At which share of As replaced by P does the lattice parameter c of AlInBiAs (R3m) come to 7.4919 Å, within 0.0060 Å? We settle this by calculations with r2SCAN+rVV10 in the unnamed code. Calculations are available only at the following settings: 0, 33.3, 66.7 and 100 %.

We begin at 33.3 % and obtain 7.5355 Å. The value is too high, and the direction to move is not yet known, so a second run follows at 100 %. It yields 7.4550 Å. A straight line through the last two runs reaches the target at about 69 %. The nearest available setting is 66.7 %, which gives 7.4942 Å. Since this agrees with 7.4919 Å within the tolerance, the search is complete after three runs.